### Which strain along [1-100] under uniaxial stress yields the wanted uniaxial stress for SrAl2GaSi (P-3m1)

The uniaxial stress of SrAl2GaSi (P-3m1) should come to 1.4 GPa, within 0.1 GPa. The strain along [1-100] under uniaxial stress that achieves this is sought with r2SCAN in VASP. At -2, -1, +1 and +2 % a run is possible, and at no other setting.

At −2 %, the first result is −1.3 GPa.

Current value: too low. It is known that more stretching needs more tensile stress. Accordingly, −1 % comes next and gives −0.6 GPa.

Drawing a straight line through the last two results puts the target at about +1.9 %. The run at +2 %, the nearest setting, gives 1.4 GPa.

That is within the tolerance of the target, so the search ends.